This section determines the biaxial strain in the (110) plane at which the strain normal to the plane of AlNi (CsCl type) reaches -0.7 %, within 0.1 %, using EAM calculations in LAMMPS. Runs can be carried out at -1.6, -0.8, +0.8 and +1.6 %, and at no other setting.

Starting at +0.8 %, the calculation returns -0.5 %. It is known that a crystal that is stretched in a plane usually gets thinner across it. As the result so far is too high, the search moves to +1.6 %, where the value is -1.1 %. No available setting meets the target within the tolerance. The target of -0.7 % lies between the results for the neighbouring settings +0.8 % and +1.6 %, but neither result is close enough. The nearest is +0.8 %, with -0.5 %, and a linear interpolation between the two reaches the target at about +1.07 %.